## Tuning the Fermi velocity of ZrTiN2 (P4/mmm) by varying the biaxial strain in the (110) plane

At which biaxial strain in the (110) plane does the Fermi velocity of ZrTiN2 (P4/mmm) reach 7.84 ×10⁵ m/s, within 0.02 ×10⁵ m/s? Answered by SCAN calculations in VASP 6.6.1. Relaxation of the structures was done earlier, with PBEsol. Only -1, -0.5, 0, +0.5 and +1 % are available as settings.

The first setting, 0 %, gives 7.67 ×10⁵ m/s.

The result is too low. To find the direction, a run at +1 % follows: 7.46 ×10⁵ m/s.

The last two points, joined by a straight line, give about -0.81 %. Closest available is -1 %, giving 7.84 ×10⁵ m/s.

This is within tolerance, and the search ends after three runs.